I look for a surface energy of 0.741 J/m², within 0.010 J/m², among 10 films with (11-20) faces that contain arsenic. Each candidate is calculated separately with MACE-MPA-0 in MACE 0.3.16. Earlier calculations give the mean nearest-neighbour distance of each candidate:

| candidate | crystal structure | film | mean nearest-neighbour distance (Å) |
|---|---|---|---|
| Al3SbAsP(11-20) | P3m1 | 4.1 Å | 2.409 |
| Ga5SbAs2P2(11-20) | R3m | 4.1 Å | 2.393 |
| PbSbAsO6(11-20) | P312 | 10.3 Å | 1.931 |
| GaIn3As4(11-20) | R3m | 4.3 Å | 2.555 |
| In3Sb2As(11-20) | P3m1 | 9.0 Å | 2.748 |
| AlGaIn3As5(11-20) | R3m | 8.4 Å | 2.543 |
| Al3AsP2(11-20) | P3m1 | 7.9 Å | 2.351 |
| TaNbAsP(11-20) | P3m1 | 10.1 Å | 2.530 |
| NiAs(11-20) | NiAs type | 3.6 Å | 2.338 |
| Al4SbAs2P(11-20) | R3m | 8.1 Å | 2.434 |

Previous results for films with (11-20) faces that contain arsenic link mean nearest-neighbour distance and surface energy. Those with a larger mean nearest-neighbour distance mostly have a lower surface energy, and I choose on that basis.

GaIn3As4(11-20) comes first. It gives 0.406 J/m².

Below target. The next choice is Ga5SbAs2P2(11-20), with a smaller mean nearest-neighbour distance of 2.393 Å, giving 0.485 J/m².

That is below the target. Next is NiAs(11-20), with a smaller mean nearest-neighbour distance of 2.338 Å. Result: 0.740 J/m².

This crystal meets the target. Done after three runs.